Take InBSbP (R3m). We change its pressure until the band gap is 0.99 eV, within 0.01 eV. The calculations are HSE06@PBE, done in GPAW. One point on the geometry. The structures come from an earlier relaxation with PBEsol. Nothing between the listed points is computed. The available settings are 0, 1.5, 3 and 6 GPa.

We start at 0 GPa. The result is 1.02 eV.

With the extreme setting yielding an excessive value in the first run, the remaining candidates all lie on a single side. The subsequent calculation at 1.5 GPa returns 0.99 eV.

That result falls inside the tolerance. The search ends here, with two runs in total.